Our goal is a crystal with a band gap of 0.4 eV, allowing 0.1 eV either way. There are 10 crystals that contain gallium to choose from, and each calculation, done with PBE in VASP, covers one of them. Earlier calculations give the volume per atom for each candidate, as listed here.

| candidate | volume per atom (Å³) |
|---|---|
| AlGaCu2Se4 (I-4) | 22.5 |
| SmGa3Ag (I-4m2) | 20.7 |
| GaIn3Bi2As2 (P-4m2) | 33.1 |
| GaAlAs2 (F-43m) | 23.6 |
| GaIn5As4P2 (Pm) | 27.5 |
| Al2Ga7InAs10 (Pm) | 24.2 |
| Al5GaAs2N4 (P3m1) | 14.4 |
| Al2GaIn4Sb7 (R3m) | 33.7 |
| AlGa2N3 (R3) | 11.4 |
| ScAl2Ga2N5 (Cm) | 9.6 |

To choose the next candidate, we use a trend from earlier results for crystals that contain gallium: where the volume per atom is larger, the band gap is mostly smaller. First up is Al2Ga7InAs10, with a result of 0.2 eV. Being below the target, the result points to a smaller volume per atom. For AlGaCu2Se4 (volume per atom 22.5 Å³), the calculation gave 0.4 eV. This crystal meets the target, and we have found it after two runs.